**Screening phosphorus-doped crystals for a given change in volume per atom**

Which of 12 phosphorus-doped crystals has a change in volume per atom of 2.56 %, within 0.20 %? The change in volume per atom is calculated for one candidate at a time with MACE-MPA-0 in MACE. Previous calculations supply the following values of distance to the site's neighbours:

<table>
<tr><th>candidate</th><th>crystal structure</th><th>defect</th><th>mean distance to neighbours (Å)</th></tr>
<tr><td>BaCu2O2</td><td>I4_1/amd</td><td>P-doped, cell of 30 atoms</td><td>2.1356</td></tr>
<tr><td>TaNb2CN2</td><td>I4mm</td><td>P-doped, cell of 30 atoms</td><td>2.4509</td></tr>
<tr><td>TiO2</td><td>Pbcn</td><td>P-doped, cell of 24 atoms</td><td>2.1886</td></tr>
<tr><td>Zr2Hf2NbN5</td><td>R3m</td><td>P-doped, cell of 40 atoms</td><td>2.4233</td></tr>
<tr><td>Al5InAs6</td><td>P-3m1</td><td>P-doped, cell of 36 atoms</td><td>2.5711</td></tr>
<tr><td>SiGe3</td><td>P3m1</td><td>P-doped, cell of 32 atoms</td><td>2.4512</td></tr>
<tr><td>FeSi</td><td>P2_13</td><td>P-doped, cell of 32 atoms</td><td>2.5220</td></tr>
<tr><td>GaAlN2</td><td>Pmn2_1</td><td>P-doped, cell of 32 atoms</td><td>2.2317</td></tr>
<tr><td>Si3Ge11</td><td>R3m</td><td>P-doped, cell of 42 atoms</td><td>2.4290</td></tr>
<tr><td>Al5SbAs4</td><td>R3m</td><td>P-doped, cell of 30 atoms</td><td>2.4066</td></tr>
<tr><td>Ti3WC4</td><td>R-3m</td><td>P-doped, cell of 32 atoms</td><td>2.3370</td></tr>
<tr><td>Cd3Te2Se</td><td>P3m1</td><td>P-doped, cell of 36 atoms</td><td>2.5641</td></tr>
</table>

Previous work on phosphorus-doped crystals shows that their distances to the site's neighbours and changes in volume per atom mostly move in opposite directions, which guides the selection. The calculation for P-doped Si3Ge11, the first candidate, gives -0.37 %. The last value is too low. A smaller distance to the site's neighbours points to P-doped GaAlN2, at 2.2317 Å, which gives 4.72 %. The last two results, joined by a straight line, reach the target at a distance to the site's neighbours of about 2.3154 Å. Next comes P-doped Ti3WC4, the closest left at 2.3370 Å, which gives 2.68 %. That settles the search: this crystal is the one wanted.